For In4SbP2N (R3m), I searched for the biaxial strain in the (0001) plane that sets its density to 5.25 g/cm³, within 0.01 g/cm³, using PET-OMat-S in UPET. The settings available to me were limited to -0.5, 0, +0.5 and +1 %.

The first calculation, at 0 %, comes out at 5.28 g/cm³. So far the value was too high. It is well established that stretching a crystal usually lowers its density, so the next setting to try was +0.5 %, and it gave 5.25 g/cm³. This is within the tolerance, so the search is over.